**Determination of the share of In replaced by Sc that gives LaInO3 (Pnma) a specified lattice parameter a**

The search concerns LaInO3 (Pnma) and asks which share of In replaced by Sc brings its lattice parameter a to 5.90 Å, within 0.01 Å. The answer is obtained from PBEsol calculations in VASP. Calculations are available only at 0, 25, 50, 75 and 100 %.

Initially, a run is made at 100 %. It returns 5.77 Å.

A value that is too low at the very edge of the range leaves only one direction open. Accordingly, 50 % is tried next, with a result of 5.86 Å.

A straight line through the two most recent results suggests the target near 28 %. The closest available setting is at 25 %, and there the value is 5.90 Å.

With this result inside the tolerance, the search is complete after three runs.